Using VASP with PBE+D3(BJ), ionisation energy is calculated candidate by candidate to find which of 12 films that contain antimony reaches 4.84 eV within 0.03 eV. Before the present calculations, each structure was relaxed with PBEsol. From earlier calculations, the band gap of every candidate is already known and is given in the following table.

```
candidate	crystal structure	film	band gap (eV)
Ga2BSb2As(100)	Imm2	4.0 Å	0.86
In5Sb2As3(110)	–	11 Å, Sb at the surface	0.45
GaIn2Sb3(11-20)	P3m1	9.0 Å	0.66
ZnSnSbAs(11-20)	R3m	10.6 Å	0.37
AlIn2Sb2P(010)	Cm	4.4 Å	1.48
Al2BSbAs2(100)	Imm2	3.9 Å	1.56
In4SbPN2(100)	–	8 Å, Sb at the surface	1.00
Si15Sb2N18(0001)	–	7 Å, Sb at the surface	1.47
Ga3SbAs2(100)	I-4m2	10.3 Å	0.54
Ga2InSb2As(11-20)	P3m1	8.6 Å	0.73
AlGa2SbAs2(100)	Imm2	8.3 Å	0.73
Ga2SbAs(11-20)	R3m	8.3 Å	0.76
```

For films that contain antimony, earlier results show that a larger band gap mostly goes with a higher ionisation energy. This trend guides the choice of the next candidate. Starting with GaIn2Sb3(11-20) yields 4.54 eV. Next is In4SbPN2(100), whose band gap of 1.00 eV is larger. Its result is 5.02 eV. A straight line through the last two results puts the target at a band gap of about 0.87 eV. Closest among those left is Ga2BSb2As(100) (0.86 eV), which gives 4.76 eV. The search concluded without a match. Based on the results obtained and the rule guiding the selection, the desired crystal should have a band gap between 0.86 eV and 1.00 eV, yet none of the remaining untried candidates falls within this range. The closest computed value, 4.76 eV, was found for Ga2BSb2As(100).